We look for the biaxial strain in the (001) plane that brings the density of Ba2SrTi3O9 (P4mm) to 5.63 g/cm³, allowing a deviation of 0.01 g/cm³. Each run uses PBEsol in VASP 6.6.1. Runs are possible at -2.4, -1.2, 0, +1.2 and +2.4 % and at no other setting.

We start at 0 %. The result is 5.77 g/cm³. The value so far is too high. Since stretching a crystal usually lowers its density, the next setting to try is +1.2 %, which gives 5.70 g/cm³.

The linear estimate from the last two runs is about +2.4 %. The closest setting we can use is +2.4 %, and there the result is 5.63 g/cm³. The search is therefore complete after three runs, with the result within the tolerance.

Every calculation mentioned above appears in the table below, listed in the order it was run.

\begin{tabular}{lr}
\hline
strain (\%) & density (g/cm³) \\
\hline
0 & 5.77 \\
1.2 & 5.70 \\
2.4 & 5.63 \\
\hline
\end{tabular}